## Matching a target volume per atom within crystals of space group Amm2

Goal: one of 11 crystals of space group Amm2 with a volume per atom of 27.658 Å³, within 0.700 Å³. Candidates are calculated singly with r2SCAN in VASP 6.6.1.

Below, each candidate is listed with its mean atomic mass, which I already have.

<table>
<tr><th>candidate</th><th>mean atomic mass (u)</th></tr>
<tr><td>TaNb4VN6</td><td>57.30</td></tr>
<tr><td>Ti2Ta2NbVC6</td><td>56.13</td></tr>
<tr><td>CaLaAuSi3</td><td>76.70</td></tr>
<tr><td>B4PN3</td><td>14.53</td></tr>
<tr><td>Ca4Bi2PN</td><td>77.91</td></tr>
<tr><td>In4Au4SnSb3</td><td>144.26</td></tr>
<tr><td>La2AlSi</td><td>83.22</td></tr>
<tr><td>Ta3Nb2N5</td><td>79.87</td></tr>
<tr><td>TaNb4W2Mo3</td><td>120.81</td></tr>
<tr><td>Ti2NbCN2</td><td>38.11</td></tr>
<tr><td>In4Sb3P</td><td>106.94</td></tr>
</table>

Earlier results for crystals of space group Amm2 show that those with a higher mean atomic mass mostly have a larger volume per atom. I use this to choose the next candidate. The search begins with CaLaAuSi3. Its volume per atom is 22.029 Å³. Below the target. A crystal with a higher mean atomic mass comes next, In4Sb3P with 106.94 u, giving 32.729 Å³. Drawing a straight line through the last two points, I expect the target near a mean atomic mass of 92.61 u. I take La2AlSi, at 83.22 u the nearest one left, and get 27.458 Å³. This is the crystal I was looking for, so the search ends here.